A search for a set density of states near the Fermi level across crystals of space group Pmn2_1 that contain germanium

Goal: pick, from 12 crystals of space group Pmn2_1 that contain germanium, a crystal with a density of states near the Fermi level of 0.14 states/eV per atom within 0.01 states/eV per atom. The density of states near the Fermi level comes from r2SCAN runs in GPAW 26.7.0, one candidate at a time.

The following table gives the mean atomic mass of every candidate.

| candidate | mean atomic mass (u) |
|---|---|
| PtIrGe2 | 133.14 |
| TiPdSiGe | 63.75 |
| PdPtSiGe | 100.55 |
| PtIrSiGe | 122.00 |
| HfPtGe2 | 129.71 |
| Ge2SnPb | 117.79 |
| Ti2SiGe | 49.11 |
| TiNiGePb | 96.60 |
| CoNiGe2 | 65.72 |
| NiPdSiGe | 66.46 |
| TiCoSiGe | 51.88 |
| Pt2SiGe | 122.72 |

For crystals of space group Pmn2_1 that contain germanium, earlier results link a higher mean atomic mass to a lower density of states near the Fermi level in most cases, and the search follows this trend. We start with HfPtGe2, which gives 0.35 states/eV per atom. The result exceeds the target. We move to a higher mean atomic mass and take PtIrGe2 (133.14 u), which yields 0.14 states/eV per atom. The result lies within the tolerance, so this is the crystal we look for, found after two runs.